We have been determining, by calculation with LDA in Quantum ESPRESSO 7.5, which biaxial strain in the (001) plane gives PbTiO3 (P4mm) a minimum direct gap of 1.61 eV to within 0.02 eV. The calculations could only be carried out at 0, +1.2, +2.4 and +3.6 %, so the answer has to be read from these settings.

We began at +3.6 % and obtained 1.54 eV.

After the first run, made at an extreme of the range, came out too low, the direction of the search was fixed, and the following run at +2.4 % produced 1.60 eV.

This lies within the tolerance, so the search ended here after two runs.